### Adjusting strain along [0001] under uniaxial stress to reach a target transverse strain for CsSbP2O8 (P-3)

Using PBEsol in VASP, I search for the strain along [0001] under uniaxial stress that gives CsSbP2O8 (P-3) a transverse strain of -0.13 %, with a tolerance of 0.03 %. Only the following settings can be used for a run: -1.6, -0.8, +0.8 and +1.6 %.

I start at +1.6 %, which gives -0.27 %. The value so far is too low. Since a crystal that is stretched in one direction usually shrinks across it, I moved to +0.8 %, which gave -0.14 %. The value is within the tolerance, which completes the search in two runs.